For SrTi2PbO6 (Imm2), we look for the strain along [001] under uniaxial stress at which the mean nearest-neighbour distance equals 2.0223 Å within a tolerance of 0.0010 Å. The answer is found by running r2SCAN calculations in the unnamed plane-wave code at several settings. Runs can be carried out at -1.5, 0, +1.5 and +3 % and at no other settings.

Starting at +3 %, the value obtained is 1.9986 Å. The search began at one end of the settings, where the result turned out too low. Only one direction was left open after that, and the following run, at +1.5 %, gave 2.0058 Å. From a straight line through the previous two points, the target should lie at about −1.9 %. The run at −1.5 %, the closest setting available, returns 2.0226 Å. As this lies within the tolerance of the target, the search ended at this point.